# Selecting from crystals that contain yttrium by mean nearest-neighbour distance

The mean nearest-neighbour distance should be 2.83 Å, within 0.03 Å. Candidates: 10 crystals that contain yttrium, calculated in turn with PET-MAD-S 1.6 in UPET.

Each candidate's mean atomic mass is known in advance, as follows:

| candidate | structure | mean atomic mass (u) |
|---|---|---|
| Y2Tl2S3O | Pm | 87.34 |
| YF3 | Fm-3m | 36.48 |
| YSc2Al3N6 | P2/m | 28.65 |
| YGaInN3 | Imm2 | 52.58 |
| Y2AlAs3 | P-6m2 | 71.59 |
| YSc2InN4 | R3m | 43.71 |
| YPO4 | I4_1/amd | 30.65 |
| Y3Ag3Si2Pb | P-6 | 94.86 |
| YSc4InN6 | Cmmm | 38.97 |
| Y2AlInN4 | I-4m2 | 46.96 |

Among crystals that contain yttrium, a higher mean atomic mass has mostly gone with a larger mean nearest-neighbour distance in earlier results. The search uses this to pick candidates. Starting with YSc2Al3N6: 2.05 Å. The result is too low. Moving to a higher mean atomic mass, Y2AlAs3 at 71.59 u gives 2.83 Å. The result is close enough to 2.83 Å, and the search ends with this crystal.